We want the biaxial strain in the (001) plane that brings the volume per atom of In2TeS (Ima2) to 31.74 Å³, give or take 0.08 Å³. Calculations with PET-OMat-S, run in UPET 0.3.1, are used to find it. Only -1.2, 0, +1.2 and +2.4 % are on offer as run settings.

The first run, at 0 %, gives 30.65 Å³. Current result too low. Physically, stretching a crystal usually gives it more volume. That points towards +1.2 %, which returns 31.16 Å³. On a straight line through the last two results, the target would lie at about +2.6 %. The nearest setting to hand is +2.4 %. It gives 31.69 Å³. Inside the tolerance, so no further runs are needed. Three runs in all.